Which of 8 crystals of space group P6/mmm that contain cobalt has a density of states near the Fermi level of 0.74 states/eV per atom, within 0.04 states/eV per atom? The density of states near the Fermi level is calculated for one candidate at a time, with PBEsol in the unnamed code. Listed below, for each candidate, is the mean nearest-neighbour distance as obtained in earlier calculations.

| candidate | mean nearest-neighbour distance (Å) |
|---|---|
| CoSi | 2.32 |
| LuCo3B2 | 2.18 |
| LaCo5 | 2.50 |
| ThCo5 | 2.49 |
| GdCo5 | 2.47 |
| GaCo3Ge2 | 2.39 |
| ZrCo3B2 | 2.17 |
| ThCo2H2 | 1.93 |

Earlier results for crystals of space group P6/mmm that contain cobalt show that those with a larger mean nearest-neighbour distance mostly have a higher density of states near the Fermi level. This was used to guide the choice of candidates.

First, CoSi is calculated, giving a density of states near the Fermi level of 0.37 states/eV per atom.

A crystal with a larger mean nearest-neighbour distance is required, as the last value is too low. GdCo5, whose mean nearest-neighbour distance is 2.47 Å, yields 1.60 states/eV per atom.

A straight line through the last two results puts the target at a mean nearest-neighbour distance of about 2.37 Å. Of the remaining candidates, GaCo3Ge2 comes closest with 2.39 Å, and it gives 0.83 states/eV per atom.

The search was stopped after three runs. A mean nearest-neighbour distance between 2.32 Å and 2.39 Å is expected for the wanted crystal, as inferred from the results collected and from the rule followed in the search. None of the candidates left untried lies in that interval. Of the crystals computed, GaCo3Ge2 came closest, with 0.83 states/eV per atom.